The target here is a density of 6.97 g/cm³ for CsAu (CsCl type), accepted within 0.03 g/cm³. Runs at different values of the share of Cs replaced by K are calculated with AM05 in SIESTA until one meets it. Only the settings 0, 25, 50, 75 and 100 % can be computed.

At 100 %, the first calculation gives 6.67 g/cm³.

Because the first run was made at an extreme setting and came out too low, every remaining choice lies on one side of it. The workflow therefore moves to 75 %, and this run returns 6.81 g/cm³.

From the last two runs, a linear estimate puts the target at about 46 %. The run is made at 50 %, the nearest available setting, and gives 6.95 g/cm³.

With this result inside the tolerance, the workflow stops, having used three runs in total.

Each run mentioned above is summarised in the table that follows, in the order it was made.

| share replaced (%) | density (g/cm³) |
|---|---|
| 100 | 6.67 |
| 75 | 6.81 |
| 50 | 6.95 |